## The minimum direct gap of crystals that contain potassium and the search for a target value

The question is which of 8 crystals that contain potassium reaches a minimum direct gap of 3.4 eV, with a tolerance of 0.2 eV. HSE06@PBE calculations in GPAW test one candidate at a time. The calculations start from structures already relaxed with PBEsol.

The mean atomic mass of each candidate is already known:

\begin{tabular}{lr}
\hline
candidate & mean atomic mass (u) \\
\hline
KCl (CsCl type) & 37.27 \\
KAuF6 (R-3m) & 43.76 \\
KNaSeO4 (P-3m1) & 29.29 \\
K3Na2Cl5 (Immm) & 34.05 \\
KBeSb (P6\_3mc) & 56.62 \\
KGaTeS (R3m) & 67.12 \\
CsKPb2Br6 (P4/mmm) & 106.58 \\
KCl (rock salt) & 37.27 \\
\hline
\end{tabular}

Among crystals that contain potassium, a higher mean atomic mass mostly goes with a smaller minimum direct gap, according to earlier results. The choice of candidate follows this.

The search starts with KNaSeO4, which gives 5.6 eV. That is too high, so a crystal with a higher mean atomic mass comes next: KBeSb, with 56.62 u. It gives 1.2 eV. The last two results, joined by a straight line, suggest a mean atomic mass of about 42.95 u. Among the remaining crystals, KAuF6 at 43.76 u is closest. It gives 4.5 eV. The results and the rule behind the search point to a mean atomic mass between 43.76 u and 56.62 u, and none of the untried candidates lies within that range. Of the crystals computed in three runs, KAuF6 came closest, at 4.5 eV.